# Adjustment of shear strain between [1-100] and [0001] to reach a target band gap in Al2GaN3 (P6_3mc)

The search concerns Al2GaN3 (P6_3mc) and asks which shear strain between [1-100] and [0001] brings its band gap to 4.230 eV, within 0.006 eV. The answer is obtained from HSE06 calculations in VASP 6.6.1. The underlying structures are those obtained from an earlier relaxation with PBE. Calculations are available only at 0, +1.8, +3.6 and +5.4 %.

At +3.6 %, the starting point, the calculation gives 4.282 eV. The value is higher than the target. To establish which way to proceed, a second calculation is performed at 0 %, which yields 4.341 eV. A straight line through the two most recent results suggests the target near +6.8 %. The closest available setting is at +5.4 %, and there the value is 4.228 eV. With this result inside the tolerance, the search is complete after three runs.